This search looks for the pressure at which the minimum direct gap of GaN (wurtzite) hits 3.44 eV to within 0.02 eV, using TASK as implemented in GPAW. The crystal structures were relaxed beforehand with PBEsol, not with the method used for these values. Calculations can be done at 0, 4, 8 and 12 GPa, and at no other setting.

Our first setting is 12 GPa. It gives 3.58 eV. With the first run at an end of the range and its value too high, there is just one side left to search. Next in line is 4 GPa, giving 3.30 eV. A straight line through the last two runs reaches the target at about 8.0 GPa. The nearest setting we can use is 8 GPa, and it gives 3.44 eV. That is within the tolerance, so the search ends here.